Using rigid-ion Morse in LAMMPS 22 Jul 2025, we looked for the pressure at which the density of BaZrAl2O6 (R32) equals 5.751 g/cm³ to within 0.009 g/cm³. Only the settings 0, 2, 4 and 6 GPa are available for runs, so the search is limited to these.

The first run, at 4 GPa, gives 5.879 g/cm³. Our current value is too high. Physics points the way here: pressure raises the density. Following that, we moved to 2 GPa and obtained 5.817 g/cm³. Drawing a straight line through the last two results puts the target near -0.1 GPa, so we run at 0 GPa, the closest setting available, and get 5.753 g/cm³. With that, the result sits within the tolerance of the target, and the search closes after three runs.